Looking for the thickness of a hydrogen-capped film with (10-10) faces that puts the band gap of SiGe (R-3m) at 2.53 eV to within 0.04 eV, using r2SCAN calculations in the unnamed plane-wave code. Structures come from an earlier relaxation with PBE. The available settings are limited to 3.4, 4.6, 5.7 and 6.9 Å, and the answer must be sought among these.

At 4.6 Å the first run comes out at 2.26 eV. Too low so far. To see which direction helps, a second run at 6.9 Å: 1.69 eV.

The last step went the wrong way, so next is 3.4 Å, on the other side. It gives 2.55 eV. This falls within the tolerance of the target, and the search ends after three runs.